# Finding a crystal with a chosen density of states near the Fermi level among films that contain ruthenium

Which of 13 films that contain ruthenium had a density of states near the Fermi level of 0.44 states/eV per atom, within 0.03 states/eV per atom? To find out, we calculated the density of states near the Fermi level of one candidate at a time, using r2SCAN in the unnamed plane-wave code.

Before starting, we collected the mean nearest-neighbour distance of every candidate from earlier calculations, as shown in the following table.

\begin{tabular}{lrrr}
\hline
candidate & crystal structure & film & mean nearest-neighbour distance (Å) \\
\hline
RuWO4(100) & Cmmm & 13.6 Å & 1.91 \\
NiRu4(10-10) & – & 12 Å, Ni at the surface & 2.57 \\
NiRuSiSn(100) & Pmn2\_1 & 3.7 Å & 2.35 \\
ZrRu(110) & CsCl type & 13.7 Å & 2.76 \\
CaRu4Sn6(001) & I-42m & 14.7 Å & 2.67 \\
RuOsB4(110) & Pmm2 & 12.2 Å & 1.91 \\
Ru3Mo(0001) & P6\_3/mmc & 6.4 Å & 2.59 \\
LuRuB4(010) & Pbam & 5.7 Å & 1.91 \\
NiRuSi4(101) & P4/mmm & 6.4 Å & 2.30 \\
RuO2(001) & rutile & 10.8 Å & 1.90 \\
Al3NiRu(100) & I4mm & 6.1 Å & 2.43 \\
TiAl5Ru6(010) & Cmmm & 19.0 Å & 2.57 \\
CaRuO3(100) & Pnma & 11.1 Å & 2.02 \\
\hline
\end{tabular}

We used a trend seen in earlier results for films that contain ruthenium: those with a larger mean nearest-neighbour distance mostly had a higher density of states near the Fermi level. This guided which candidate we picked.

1. The search started with ZrRu(110). The calculation gave 0.57 states/eV per atom.
2. This was too high, so next we chose a crystal with a smaller mean nearest-neighbour distance: Ru3Mo(0001), whose mean nearest-neighbour distance is 2.59 Å. It gave 1.14 states/eV per atom.
3. With Ru3Mo(0001) the value went the wrong way, even though the rule of thumb said otherwise. The mean nearest-neighbour distance was clearly not the only factor. We kept searching. Since the value was too high, the next candidate needed a smaller mean nearest-neighbour distance. We took RuO2(001) (1.90 Å), which gave 0.42 states/eV per atom.

That was close enough, and we had found the crystal we were after.